### Screening crystals that contain tellurium for a wanted c-axis product of resistivity and mean free path

We are looking for a crystal among 15 crystals that contain tellurium with a c-axis product of resistivity and mean free path of 11.5 ×10⁻¹⁶ Ω m², give or take 2.0 ×10⁻¹⁶ Ω m². Each candidate is calculated in turn with r2SCAN in the unnamed code.

From previous calculations, we already know the volume per atom of every candidate. They are listed below.

```json
[
  {"candidate": "ZrPdTe4", "structure": "P-3m1", "volume per atom (Å³)": 29.3},
  {"candidate": "Sc2AsTe", "structure": "R-3m", "volume per atom (Å³)": 22.9},
  {"candidate": "CoTe", "structure": "NiAs type", "volume per atom (Å³)": 17.2},
  {"candidate": "HfPdTe4", "structure": "P-3m1", "volume per atom (Å³)": 29.8},
  {"candidate": "TiPdTe4", "structure": "P-3m1", "volume per atom (Å³)": 27.7},
  {"candidate": "PdPtTe4", "structure": "P-3m1", "volume per atom (Å³)": 25.5},
  {"candidate": "ScTe", "structure": "NiAs type", "volume per atom (Å³)": 25.7},
  {"candidate": "PtTe", "structure": "NiAs type", "volume per atom (Å³)": 21.9},
  {"candidate": "AsTe2", "structure": "CdI2 type", "volume per atom (Å³)": 28.0},
  {"candidate": "PtTeSe", "structure": "P3m1", "volume per atom (Å³)": 23.8},
  {"candidate": "ZrTe", "structure": "NiAs type", "volume per atom (Å³)": 24.1},
  {"candidate": "CoTe2", "structure": "CdI2 type", "volume per atom (Å³)": 23.1},
  {"candidate": "NiTe2", "structure": "CdI2 type", "volume per atom (Å³)": 23.3},
  {"candidate": "NiTeSe", "structure": "P3m1", "volume per atom (Å³)": 20.7},
  {"candidate": "PdTeSe", "structure": "P3m1", "volume per atom (Å³)": 22.5}
]
```

To choose among the candidates, we lean on earlier results for crystals that contain tellurium. In those, a larger volume per atom mostly came with a larger c-axis product of resistivity and mean free path.

Starting with HfPdTe4, we get 84.6 ×10⁻¹⁶ Ω m². That is too high, so we pick a crystal with a smaller volume per atom next: NiTeSe, whose volume per atom is 20.7 Å³. It gives 16.5 ×10⁻¹⁶ Ω m². Too high, so the next candidate should have a smaller volume per atom. We take CoTe (17.2 Å³) and get 9.7 ×10⁻¹⁶ Ω m². This is close enough to the target of 11.5 ×10⁻¹⁶ Ω m², so the search ends with this crystal after three runs.